This section seeks the pressure at which SrF2 (fluorite) attains an entropy at 298 K of 23.23 J/(K·mol of atoms), to within 0.20 J/(K·mol of atoms), using PET-OMAD-S as implemented in UPET. Calculations are available only at 0, 3, 6 and 12 GPa, so the answer can be given only in terms of these settings.

A first calculation at 0 GPa gives a value of 27.64 J/(K·mol of atoms). The opening run used a setting at the limit of the range, and its value turned out to be too high. This left only one side of the range open, so the search moved on to 3 GPa, where the value was 26.21 J/(K·mol of atoms). Drawing a straight line through the two most recent runs places the target at roughly 9.3 GPa, so the next run is made at the nearest available setting, 12 GPa, and gives 23.32 J/(K·mol of atoms). This falls within the tolerance around the target of 23.23 J/(K·mol of atoms), so the search closes after three runs.